The question taken up next concerns AlCu4 (R-3m): which share of Cu replaced by Co gives it a net spin moment per atom of 0.631 μB, to within 0.030 μB? It is settled by calculations with vdW-DF in SIESTA. Before these calculations, all structures were relaxed with PBEsol. Calculations are available at 12.5, 62.5, 75 and 100 % and at no other settings.

A first calculation is made at 12.5 % and returns 0.083 μB. Too low a value from the first run, made at the end of the available range, leaves only one direction open. The next run therefore uses 75 % and gives 0.717 μB. Drawing a straight line through the two latest points, one expects the target at roughly 67 %. At 62.5 %, the nearest setting available, the calculation gives 0.632 μB. This lies within the tolerance of the target, and the search ends after three runs.